The volume per atom of CdTe (P6_422) is to be brought to 30.287 Å³, within 0.008 Å³, by choosing the strain along [0001] under uniaxial stress. Calculations use PBEsol in VASP. Only the settings -2, -1, 0, +1 and +2 % are available for calculation.

At 0 %, the first run yields 30.364 Å³.
The search has so far given a value that is too high. We used the fact that stretching a crystal usually gives it more volume to choose the next setting. That setting is -2 %. The result is 30.283 Å³.
The target is met within the tolerance. The search ends with this run.
Interpolating between the runs, the exact target of 30.287 Å³ lies at about -1.90 %.